The density of Nb2WMo3 (Cmm2) should reach 11.4 g/cm³ within 0.1 g/cm³. The biaxial strain in the (001) plane is varied to find the point. Method: PBE, program: VASP. The available settings are -3, -2, -1 and 0 %. No others can be run.

The first run is at 0 %. It gives 11.0 g/cm³.

Current value: too low. Since stretching a crystal usually lowers its density, the search moves toward -1 %. The run at -1 % gives 11.1 g/cm³.

The value moved toward the target but did not reach it. -2 %, further on, gives 11.2 g/cm³.

The change was in the right direction. A further step to -3 % gives 11.4 g/cm³.

The value is within the tolerance. The target was 11.4 g/cm³. Runs made: four runs.